Volume per atom of Zr2Hf2N3 (R3m) as a function of strain along [0001] under uniaxial stress

At which strain along [0001] under uniaxial stress does Zr2Hf2N3 (R3m) reach a volume per atom of 13.475 Å³, within 0.010 Å³? This is determined by calculations with PET-MAD-S 1.6 in UPET. No runs are provided outside the set -1.6, -0.8, 0, +0.8 and +1.6 %.

A first calculation at 0 % gives 13.587 Å³. Value so far: too high. Physically, stretching a crystal usually gives it more volume. The search therefore moves to -0.8 %, with the result 13.530 Å³.

A straight line through the last two runs reaches the target at about -1.57 %. The nearest available setting is -1.6 %, which gives 13.476 Å³. This is within the tolerance, and the search ends.